## Selection from crystals of space group I-42m by formation energy

The question was which of 13 crystals of space group I-42m has a formation energy of −3.0933 eV/atom, within 0.1000 eV/atom. The formation energy was calculated with r2SCAN in VASP, for one candidate at a time.

The volume per atom of each candidate is known from earlier calculations and is listed below.

| candidate | volume per atom (Å³) |
|---|---|
| Cu2HgPbS4 | 22.208 |
| LaLuSc2O6 | 12.691 |
| In2CdGeAs4 | 26.894 |
| KLaRu2O6 | 12.136 |
| In2CdSiAs4 | 26.189 |
| Cu2HgSbS4 | 22.002 |
| In2CdSnAs4 | 28.457 |
| CaZr2PbO6 | 13.646 |
| SrTiAl2O6 | 9.889 |
| NaLaPb2O6 | 14.469 |
| ZnCu2PbS4 | 20.632 |
| Cu2HgSiS4 | 19.204 |
| Rb3TaO8 | 16.748 |

In the search, use was made of earlier results for crystals of space group I-42m, which show that a higher formation energy is mostly found together with a larger volume per atom. The search was started with Cu2HgSbS4, which gave −0.2225 eV/atom. To bring the result down, SrTiAl2O6 was taken next, as its volume per atom of 9.889 Å³ is smaller. It gave −3.1266 eV/atom. This lies within the tolerance, and the search was stopped after two runs, with this crystal as the result.